This search goes through 13 crystals of space group R3m looking for a longitudinal speed of sound of 5.352 km/s, within 0.100 km/s. We run PET-OMat-S in UPET on one candidate at a time. The mean atomic mass is already known for every candidate and is listed below.

| candidate | mean atomic mass (u) |
|---|---|
| Al8SbAs2P5 | 40.1 |
| Hf6TaC4N3 | 95.9 |
| Al4As3P | 45.5 |
| Cd8TeSe4S3 | 89.9 |
| Al2Ni2Cu3 | 51.7 |
| Al2In5Sb2P5 | 73.3 |
| Mg4Hg4Se3S5 | 81.0 |
| In7As3P4 | 82.3 |
| ZrHf2Ge2O10 | 50.2 |
| FeSbO3 | 45.1 |
| In2AsP | 83.9 |
| AlIn4Sb5 | 109.5 |
| Sc4AlIn2N7 | 38.2 |

Previous calculations on crystals of space group R3m show a pattern: where the mean atomic mass is higher, the longitudinal speed of sound is mostly lower. This steers our choice. The search opens with In7As3P4. Its longitudinal speed of sound is 4.314 km/s. Too low. Going to a lower mean atomic mass, we tried Al2In5Sb2P5 (73.3 u) and got 4.527 km/s. Going by a linear estimate from the last two results, the target lies at a mean atomic mass of about 38.4 u. The best match left is Sc4AlIn2N7 at 38.2 u, giving 7.844 km/s. That is too high, so we moved to a crystal with a higher mean atomic mass: ZrHf2Ge2O10, at 50.2 u. It gives 6.314 km/s. A straight line through the last two results puts the target at a mean atomic mass of about 57.7 u. Of the candidates left, Al2Ni2Cu3 comes closest, with 51.7 u, and it gives 5.379 km/s. This is the one we were looking for, found after five runs.